Out of 9 crystals that contain hydrogen, we want the one with a minimum direct gap of 3.26 eV, within 0.20 eV. Calculations use PBE in GPAW and treat one candidate at a time. Each crystal structure was first relaxed with r2SCAN, and the calculations started from these geometries. The following table gives the known mean atomic mass of each candidate.

```
candidate  structure  mean atomic mass (u)
PbHCl         P4/nmm                 81.22
NaH        rock salt                 12.00
HgSnH2O4      Pmc2_1                 48.16
MgH4Cl2O2       C2/m                 14.58
NaSb3H2O9        P-1                 35.62
LaYH6O6          P-6                 23.56
NaAs3H2O9        P-1                 26.25
HgSiH2O4      Pmc2_1                 36.84
AlHO2           Pa-3                 15.00
```

Among crystals that contain hydrogen, a higher mean atomic mass has so far mostly gone with a smaller minimum direct gap. This guides the choice of the next candidate.

1. The first candidate is MgH4Cl2O2, and its minimum direct gap comes out as 5.48 eV.
2. The value exceeds the target, so HgSiH2O4, with a higher mean atomic mass of 36.84 u, comes next and gives 0.87 eV.
3. Drawing a straight line through the last two results, we expect the target at a mean atomic mass of roughly 25.30 u. We take NaAs3H2O9 (26.25 u) and obtain 3.14 eV.

The calculation for NaAs3H2O9 gives 3.14 eV, which meets the target of 3.26 eV, after three runs.